At which share of Cu replaced by Ag does the density of states near the Fermi level of ScHfCu2 (P4/mmm) reach 1.07 states/eV per atom, within 0.01 states/eV per atom? PBE calculations in GPAW answer this. The calculations use structures relaxed previously with PBEsol. Calculations are limited to the settings 0, 25, 75 and 100 %.

We start at 0 % and obtain 0.99 states/eV per atom.

Since the first run, at an extreme setting, came out too low, the search can only move in one direction. 75 % is next and yields 1.05 states/eV per atom.

A straight line through the last two results points to roughly 100 %. We take 100 %, the nearest setting available, and get 1.07 states/eV per atom.

That meets the target 1.07 states/eV per atom within the tolerance. Search complete after three runs.